## Searching crystals of space group C2/c for a chosen formation energy

We look for a crystal with a formation energy of -0.4038 eV/atom within 0.1000 eV/atom among 12 crystals of space group C2/c. Each candidate gets its own r2SCAN calculation in VASP. For each candidate, the table gives the mean nearest-neighbour distance known from earlier calculations.

| candidate | mean nearest-neighbour distance (Å) |
|---|---|
| LiInSi2O6 | 1.71 |
| SrSe2C2N2 | 1.57 |
| Ag2PbO2 | 2.12 |
| Li2PbO2 | 1.91 |
| SrC2S2N2 | 1.52 |
| Ge3TeSe2 | 2.77 |
| Cd2P3I | 2.47 |
| Mn2CrO4 | 1.95 |
| YTaO4 | 1.97 |
| AgSbS2 | 2.46 |
| TaW2Mo | 2.76 |
| NaMgAlS3 | 2.33 |

For crystals of space group C2/c, earlier results link a larger mean nearest-neighbour distance mostly to a higher formation energy. We pick candidates with this in mind.

Ag2PbO2 comes first. Its formation energy is -0.6657 eV/atom.

Since the value is too low, we choose NaMgAlS3, with a larger mean nearest-neighbour distance of 2.33 Å, and obtain -1.2671 eV/atom.

NaMgAlS3 goes against the rule of thumb and moves away from the target. The mean nearest-neighbour distance alone does not decide, and we go on. We need a larger mean nearest-neighbour distance and take TaW2Mo, with 2.76 Å. It returns -0.0771 eV/atom.

Since the value is too high, we choose Cd2P3I, with a smaller mean nearest-neighbour distance of 2.47 Å, and obtain -0.3624 eV/atom.

That matches the target -0.4038 eV/atom within the tolerance, and the search stops at this crystal after four runs.